Biaxial strain in the (100) plane as a route to a target mean nearest-neighbour distance in AlIn2N3 (Cmc2_1)

Which biaxial strain in the (100) plane gives AlIn2N3 (Cmc2_1) a mean nearest-neighbour distance of 2.0155 Å, within 0.0010 Å, is determined here by calculations with SevenNet-0 in SevenNet 0.13.0. Runs could be performed at 0, +0.75, +1.5 and +2.25 % and at no other settings.

A first calculation at 0 % gives 2.0023 Å. The value so far was too low. Since stretching a crystal usually moves its atoms apart, the next run moved to +0.75 %, which gave 2.0086 Å. By a linear estimate from the last two runs, the target lies at about +1.57 %. At +1.5 %, the nearest setting available, the value is 2.0151 Å. The target is reached at +1.5 %, which gives 2.0151 Å.